Which of 11 crystals that contain aluminium has an effective hole mass of 0.45 mₑ, to within 0.04 mₑ? We calculate the effective hole mass for one candidate at a time, using RPBE in SIESTA 5.4.2.

The table below lists, for each candidate, the band gap obtained in earlier calculations.

```
candidate          band gap (eV)
Al2O3 (R-3c)                 5.7
Ba2NbAlO6 (Fm-3m)            2.9
AlInAs2 (R3m)                0.3
AlGa5N6 (Cm)                 2.0
Al3SbAsP (P3m1)              0.6
Al3Sb2As (Imm2)              1.1
Al6AsP5 (P31m)               2.0
Al6InSb7 (R3m)               0.7
ScAlO3 (C2/m)                4.1
Al3As2P (Cmc2_1)             1.9
Al2AsP (R3m)                 1.5
```

Among crystals that contain aluminium, earlier results show that a larger band gap mostly goes with a larger effective hole mass. This trend helps us decide which candidate to try next.

For Al3Sb2As, our first candidate, the result is 0.17 mₑ. Since the result is too low, we choose Al3As2P, whose band gap of 1.9 eV is larger. The calculation gives 0.34 mₑ. We are below the target and therefore move to a larger band gap. For AlGa5N6, at 2.0 eV, we find 0.44 mₑ. This crystal is therefore the one we were looking for.